Which of 9 crystals of four elements has a formation energy of -0.9184 eV/atom, within 0.0200 eV/atom? We answer this one candidate at a time. Each calculation uses r2SCAN+D3(BJ) in VASP 6.6.1.

Earlier calculations give the volume per atom of each candidate. The table lists these values.

```
candidate,structure,volume per atom (Å³)
W4TeSe4S3,Cm,20.3
MnH4Cl2O2,C2/m,12.5
TiWSeS3,P3m1,19.1
TiSn2Se2S4,P3m1,22.8
Sb8Te5SeS6,Pm,29.0
NbReMo2S8,Pmm2,17.9
TaWSe2S2,Pm,20.0
NbReW2S8,Pmm2,18.0
MoSnSeS3,P3m1,20.7
```

The choice rests on earlier results for crystals of four elements. There, a larger volume per atom mostly comes with a higher formation energy.

1. The first candidate is W4TeSe4S3. Its formation energy comes out as -0.6649 eV/atom.
2. The value is too high. We choose NbReMo2S8, whose volume per atom is smaller, at 17.9 Å³. It returns -0.9677 eV/atom.
3. A straight line through the last two results puts the target at a volume per atom of about 18.3 Å³. Among those left, NbReW2S8 comes nearest, at 18.0 Å³. It gives -0.9267 eV/atom.

This crystal is the one we were looking for. The search ends.